We search 16 crystals of space group Pm for a longitudinal speed of sound of 5.06 km/s, within 0.10 km/s. The calculations use MACE-MPA-0 in MACE. One candidate is done at a time.

The table gives the mean atomic mass, known for all candidates.

```
candidate,mean atomic mass (u)
YSc4In3N8,45
K2Y2SO3,42
MgCdCu2O4,41
Si4Ge3Sn3PbC5,60
HfV2NiSi4,56
Si5PbN8,33
NiPd2RuSi4,61
SiGeSn2,85
TiTaWN3,76
CoPd3Si2Ge2,72
HfPt7Si8,111
NiPtRu2Si3Ge,77
Pd4SiGe3,84
Ni2Pd2Si3Ge,61
Ni6Pd2Si7Ge,52
Al2In2CdHgO8,52
```

In crystals of space group Pm, the longitudinal speed of sound is mostly lower where the mean atomic mass is higher. Earlier results show this, and we use it to choose.

For SiGeSn2, the first candidate, the calculation gives 3.97 km/s. Too low. Next comes a crystal with a lower mean atomic mass, Ni2Pd2Si3Ge (61 u). Result: 5.64 km/s. From the last two results, a straight line gives a mean atomic mass of about 69 u. The candidate CoPd3Si2Ge2, at 72 u, is nearest. It gives 5.08 km/s. That is close enough to 5.06 km/s. This crystal is the answer.